# Finding a target effective hole mass among sheets that contain scandium

This section looks for an effective hole mass of 0.268 mₑ, within 0.030 mₑ, among 8 sheets that contain scandium. We compute the effective hole mass of each candidate separately, with PBE+D3(BJ) in VASP.

For each candidate, the band gap is known from earlier work. The table collects these results.

| candidate | form | band gap (eV) |
|---|---|---|
| ScSb3Te4Se2 | single layer | 0.83 |
| LaScTe3 | single layer | 0.80 |
| ScBiSb2Te6 | single layer | 0.88 |
| ScBi2SbTe6 | single layer | 1.05 |
| ScBiTe2S | single layer | 0.87 |
| ScCl3 | 4 layers | 3.72 |
| Sc2BiSbTe2Se4 | single layer | 1.33 |
| Sc2Te3 | single layer | 0.41 |

The choice follows a trend seen in earlier results for sheets that contain scandium. Those with a larger band gap mostly have a larger effective hole mass.

1. ScCl3 is calculated first. It gives 5.357 mₑ.
2. The result is too high. We turn to a smaller band gap and choose LaScTe3 (0.80 eV). It yields 0.579 mₑ.
3. The last two results define a straight line. It meets the target at a band gap of about 0.61 eV. Sc2Te3, at 0.41 eV, is nearest among those left. It yields 0.160 mₑ.

The search ended without a match. The results so far and the search rule place the wanted crystal at a band gap between 0.41 eV and 0.80 eV. No untried candidate falls in that range. The closest result was that of Sc2Te3, at 0.160 mₑ.